Searching crystals of space group P4/mmm that contain bromine for a wanted lattice parameter a

The question here is which of 8 crystals of space group P4/mmm that contain bromine reaches a lattice parameter a of 5.508 Å, give or take 0.050 Å. We calculated the lattice parameter a one candidate at a time, using WC in SIESTA. For every candidate the mean atomic mass is already known, and we list it here.

| candidate | mean atomic mass (u) |
|---|---|
| Cs2CuAsBr6 | 88.4 |
| CsPbBr2Cl | 107.1 |
| Cs2CuBiBr6 | 101.8 |
| Cs2CuSbBr6 | 93.1 |
| SrCaAsBr | 70.6 |
| Cs2ScCuBr6 | 85.4 |
| SrCaPBr | 59.6 |
| Cs2AuBiBr6 | 115.1 |

To pick candidates, we used a trend from earlier results for crystals of space group P4/mmm that contain bromine. There, a higher mean atomic mass mostly comes with a larger lattice parameter a. For Cs2ScCuBr6, our first candidate, we get a lattice parameter a of 5.264 Å. Since this is too low, the next candidate should have a higher mean atomic mass. We chose Cs2CuSbBr6 (93.1 u) and got 5.518 Å. This crystal fits the target of 5.508 Å, and the search ends after two runs.